Among 11 crystals that contain zirconium, we look for one that reaches a maximum zone-centre phonon frequency without LO shift of 257 cm⁻¹, within 20 cm⁻¹, calculating each candidate with GFN1-xTB in tblite. The table below lists the volume per atom of every candidate, taken from earlier calculations.

```
candidate,volume per atom (Å³)
ZrSi3Ge3C (P3m1),20.898
ZrSi5N8 (R-3m),9.485
ZrWSe4 (P-6m2),21.287
ZrTi6N7 (C2/m),9.250
ZrTi3Se8 (P-4m2),22.974
ZrW3Se8 (P-6m2),20.065
Zr2CuSe4 (spinel),23.328
ZrSi3C4 (Amm2),12.462
ZrTaW2S8 (Pmm2),17.826
ZrTi7N4 (Amm2),12.416
ZrTi7N8 (C2/m),9.203
```

Earlier results for crystals that contain zirconium guide the search. In these crystals, the maximum zone-centre phonon frequency without LO shift is mostly lower when the volume per atom is larger.

A first calculation for ZrTi7N8 yields 491 cm⁻¹.

The result lies above the target. We therefore turn to ZrTaW2S8, whose volume per atom of 17.826 Å³ is larger, and obtain 401 cm⁻¹.

This is too high, so the next candidate has a larger volume per atom: ZrWSe4, with 21.287 Å³. It gives 271 cm⁻¹.

The crystal thus fulfils the condition, and the search ends after three runs.